## Setting the lattice parameter b of Sc2TaNbO8 (Pnc2) by varying the pressure

At which pressure does the lattice parameter b of Sc2TaNbO8 (Pnc2) come to 4.5342 Å, within 0.0060 Å? This is determined with r2SCAN in VASP 6.6.1. Calculations are available for 0, 4, 8, 12 and 16 GPa only.

Starting at 16 GPa, a value of 4.4165 Å is obtained. The result is too low, and pressure usually shortens the lattice parameters. The next setting is therefore 12 GPa, for which 4.4433 Å is obtained. A linear estimate from the last two runs places the target at about -1.6 GPa, so the nearest available setting, 0 GPa, is used. It gives 4.5341 Å. This is within the tolerance, and the search is ended.